Setting the density of Cs2NaInI6 (P4/mmm) through adjustment of the pressure

The aim is to find the pressure at which the density of Cs2NaInI6 (P4/mmm) reaches 4.3 g/cm³, to within 0.1 g/cm³. This is answered with PET-MAD-S 1.6 calculations in UPET 0.3.1. It should be borne in mind that the workflow permits runs at 0, 0.5, 1 and 1.5 GPa alone.

Starting at 0.5 GPa yields 4.5 g/cm³. The value so far is too high. Since pressure raises the density, the next setting lies on the side this indicates, and 0 GPa gives 4.3 g/cm³. This is within tolerance of the target, so the search ends here.